A shear modulus of 16.88 GPa, within 1.00 GPa, was sought among 10 crystals that contain gallium by calculating one candidate at a time with PET-MAD-S 1.6+D3(BJ) in UPET 0.3.1.

Earlier calculations have provided the volume per atom for each candidate. These values are given below.

| candidate | volume per atom (Å³) |
|---|---|
| GaIn7TeSe7 (P3m1) | 29.338 |
| Al6Ga2P7N (Cm) | 18.760 |
| Al3GaSbAs3 (R3m) | 24.099 |
| GaCuW2O8 (P2) | 10.606 |
| Ga3CuAsPTe2 (I2_12_12_1) | 23.899 |
| YAlGa2N4 (Pm) | 12.542 |
| Al2Ga2InSb5 (Cm) | 29.782 |
| GaIn2Se3 (P1) | 27.551 |
| AlGa2InSb4 (P3m1) | 30.031 |
| Al3Ga3Sb3As2P (P31m) | 24.998 |

In the search, use was made of the tendency, seen in earlier results for crystals that contain gallium, of a larger volume per atom to go mostly with a lower shear modulus. The search was begun with GaIn7TeSe7, for which 15.37 GPa was obtained. Too low a result led to the choice of a crystal with a smaller volume per atom, namely GaIn2Se3 (27.551 Å³), which yielded 16.97 GPa. The result matches the target of 16.88 GPa, and the search among the crystals was ended.